## Screening crystals of space group Cmm2 for a chosen effective electron mass

The question is which of 10 crystals of space group Cmm2 has an effective electron mass of 0.261 mₑ. A tolerance of 0.030 mₑ is allowed. Each candidate is calculated one at a time with PBEsol in SIESTA.

Earlier calculations give the minimum direct gap of each candidate. The table lists these values.

```
candidate    minimum direct gap (eV)
TiGe2SnO8                       1.78
MgCd3Se2S2                      1.28
TaAg3Te2Se2                     1.76
Hf2GeSnO8                       2.14
NbCu3Te2S2                      1.39
V2MoO8                          1.12
Sc3In5N8                        1.04
Ge2SnCO8                        0.73
Ta2MoO8                         1.45
Nb2MoO8                         1.56
```

For crystals of space group Cmm2, minimum direct gaps and effective electron masses mostly rise together in earlier results. So a larger minimum direct gap points to a larger effective electron mass. The choice follows this rule. We start with V2MoO8. The result is 0.888 mₑ. The value is too high. We choose Ge2SnCO8, whose minimum direct gap is smaller, at 0.73 eV. It returns 0.180 mₑ. The result lies below the target. So we move to a larger minimum direct gap. Sc3In5N8, with 1.04 eV, gives 0.210 mₑ. Result: no crystal found. According to the rule that guided the search, the minimum direct gap should fall between 1.04 eV and 1.12 eV. The untried candidates all lie outside this range. The nearest value came from Sc3In5N8, with 0.210 mₑ. In total, three runs were made.